Problem: which of 14 crystals that contain tungsten has a Debye temperature of 204.96 K, within 7.00 K? The Debye temperature is calculated for one candidate at a time with SevenNet-0 in SevenNet 0.13.0.

The mean nearest-neighbour distance of each candidate is known from earlier calculations and is listed in the table below.

| candidate | structure | mean nearest-neighbour distance (Å) |
|---|---|---|
| ZrWSi2 | Pmc2_1 | 2.58 |
| AlCuW2O8 | P2 | 1.91 |
| Ti4W2CN | P-3m1 | 2.28 |
| Ti2WSi2 | P4/mbm | 2.51 |
| TaW3 | P2/m | 2.75 |
| TaWCN | P-6m2 | 2.21 |
| CrWMo2N4 | P-3m1 | 2.14 |
| Re2WMo5 | P-4m2 | 2.58 |
| Li2HfWO6 | R3 | 1.98 |
| WMoO6 | P4/mmm | 1.93 |
| WMoN2 | Pmm2 | 2.18 |
| AlCo2W | P4/mmm | 2.52 |
| ZrWN | P3m1 | 2.22 |
| HfWN2 | P-3m1 | 2.21 |

Among crystals that contain tungsten, earlier results show that the Debye temperature is mostly lower where the mean nearest-neighbour distance is larger. This rule guides the search.

1. Starting with ZrWN, the calculation gives a Debye temperature of 339.53 K.
2. Too high, then. Next is Re2WMo5, whose mean nearest-neighbour distance of 2.58 Å is larger, and it yields 324.53 K.
3. To bring the result down, the search picks a crystal with a larger mean nearest-neighbour distance: TaW3 (2.75 Å). It gives 209.01 K.

This is the crystal we were looking for, so the search ends.